## A search among crystals that contain cadmium for a chosen formation energy

The task: among 16 crystals that contain cadmium, find one with a formation energy of −0.4089 eV/atom, within 0.0300 eV/atom. Each candidate is calculated in turn with TM in VASP.

From earlier calculations, we already have the mean nearest-neighbour distance for each candidate:

| candidate | mean nearest-neighbour distance (Å) |
|---|---|
| RbCdP (P4/nmm) | 2.9486 |
| HgCdSe2 (P-4m2) | 2.6548 |
| CsCdP (P4/nmm) | 2.9813 |
| BeCd5Te4Se2 (P3m1) | 2.6475 |
| Cd3PbTe4 (Pm-3m) | 3.0632 |
| Zn3CdO4 (P-4m2) | 2.0132 |
| KCdP (P4/nmm) | 2.9135 |
| AlCd2CuSe4 (I-4) | 2.4602 |
| Zn2CdCo6Si3 (Cmmm) | 2.3764 |
| MnCd2 (P4/mmm) | 2.7567 |
| Cd7Pd3 (Im-3m) | 2.7414 |
| AlCdCuHgSe4 (I-4) | 2.4630 |
| Al2GaCd3Bi3Te3 (Cm) | 2.7148 |
| Y3CdN (Pm-3m) | 2.6010 |
| Cd5HgTe4Se2 (P3m1) | 2.7407 |
| Zn3CdSe4 (P-4m2) | 2.4711 |

We can use a trend here. Earlier results for crystals that contain cadmium show that the formation energy is mostly higher where the mean nearest-neighbour distance is larger. This points to the next candidate. We start with RbCdP. The result is −0.3576 eV/atom. The value is above the target. Next is MnCd2, with a smaller mean nearest-neighbour distance of 2.7567 Å. It gives 0.3385 eV/atom. This goes against the rule of thumb. MnCd2 moved the result away from the target. Other factors matter besides mean nearest-neighbour distance. The search continues. Since the value was above the target, the search moved to a smaller mean nearest-neighbour distance with Zn2CdCo6Si3, at 2.3764 Å, which gave −0.3820 eV/atom. The result matches −0.4089 eV/atom within the tolerance. The search among the crystals stops here.